**A crystal of the required minimum direct gap among crystals of three elements**

Out of 8 crystals of three elements, the aim was to find one with a minimum direct gap of 1.959 eV, allowing 0.040 eV. Candidates were calculated one after another with PW91 in GPAW. The structures used here had first been relaxed with a different method, PBE+D3(BJ). The table below listed the candidates with their mean atomic mass, which was known before the search began.

\begin{tabular}{lrr}
\hline
candidate & structure & mean atomic mass (u) \\
\hline
SnSeS & P3m1 & 76.58 \\
Li2Nb4O11 & C2/m & 33.03 \\
MoSeS & P-6m2 & 68.99 \\
BiTeCl & P6\_3mc & 124.01 \\
Hf2SnS6 & C2/m & 74.23 \\
Ga2TeSe & R3m & 86.50 \\
MoSeS & R3m & 68.99 \\
LuTaCl8 & P2 & 63.95 \\
\hline
\end{tabular}

The choice was guided by earlier results for crystals of three elements: among them, a higher mean atomic mass mostly came with a smaller minimum direct gap. The first candidate was MoSeS (P-6m2), whose minimum direct gap came out as 0.848 eV. Since the value was below the target, the search moved to a lower mean atomic mass with Li2Nb4O11, at 33.03 u, which gave 2.669 eV. Since the last result was too high, a candidate with a higher mean atomic mass was taken. For LuTaCl8 (63.95 u), 1.959 eV was obtained. This crystal fell within the tolerance, so the search was complete after three runs.